**Search over share of P replaced by Sb for a prescribed lattice parameter c of B2PN (P3m1)**

At which share of P replaced by Sb does the lattice parameter c of B2PN (P3m1) come to 5.1225 Å within 0.0400 Å? This was determined from a series of r2SCAN+SOC calculations performed with the unnamed code. Runs are available at 0, 33.3, 66.7 and 100 % and at no other settings.

A calculation at 0 % gives a value of 4.8596 Å. Since the first run was made at an extreme setting and the value obtained was too low, the remaining settings all lie on one side. Of these, 33.3 % is the next, and it gives 5.0280 Å. A linear estimate based on the last two points places the target near 52 %. We therefore ran at 66.7 %, the closest setting available, and obtained 5.2055 Å. Settings 33.3 % and 66.7 % are adjacent among those available, and the target of 5.1225 Å lies between their results, yet neither result falls within the tolerance. The closer of the two is 66.7 %, with 5.2055 Å. A linear interpolation between the two results reaches the target at about 51 %.